Which of 14 crystals of four elements has a maximum zone-centre phonon frequency without LO shift of 858.00 cm⁻¹, within 30.00 cm⁻¹? The maximum zone-centre phonon frequency without LO shift is calculated for one candidate at a time with PBEsol in CP2K. The mean nearest-neighbour distance of each candidate has been calculated before. The table that follows reports these results.

| candidate | structure | mean nearest-neighbour distance (Å) |
|---|---|---|
| Ca6SbPCl6 | P4/mmm | 2.84 |
| BaSrHf2O6 | R3m | 2.23 |
| ScRe5Sn2C2 | I4/mmm | 2.25 |
| CaYGeH | P-6m2 | 2.50 |
| TiTaCN | P4/mmm | 2.16 |
| CsMo2BiO8 | P-3m1 | 1.94 |
| LiAlCd2Se4 | I-42m | 2.49 |
| NbWAsP3 | Cm | 2.45 |
| TiGe2SnO6 | Fm-3m | 2.11 |
| LiZnPSe4 | I-4 | 2.32 |
| LiInTeO | Pmm2 | 2.29 |
| Ge4SnTe2S3 | R3m | 2.74 |
| NbCoIrRu | Pmmm | 2.67 |
| Al3GaAs2P2 | Fmm2 | 2.41 |

Among crystals of four elements, a larger mean nearest-neighbour distance has in earlier results mostly gone together with a lower maximum zone-centre phonon frequency without LO shift. The search draws on this tendency.

Starting with BaSrHf2O6, we obtain 824.18 cm⁻¹. Since the value is too low, the next candidate should have a smaller mean nearest-neighbour distance. For TiTaCN (2.16 Å), the result is 626.00 cm⁻¹. For TiTaCN, the value moved the wrong way. So the mean nearest-neighbour distance does not decide the matter alone. The search proceeds. Since the value is too low, the next candidate should have a smaller mean nearest-neighbour distance. For CsMo2BiO8 (1.94 Å), the result is 956.93 cm⁻¹. A linear estimate gives a mean nearest-neighbour distance of about 2.01 Å for the target. Of the candidates left, TiGe2SnO6 lies closest, at 2.11 Å. It gives 846.65 cm⁻¹. This meets the target of 858.00 cm⁻¹ within the tolerance. The crystal sought has been found after four runs.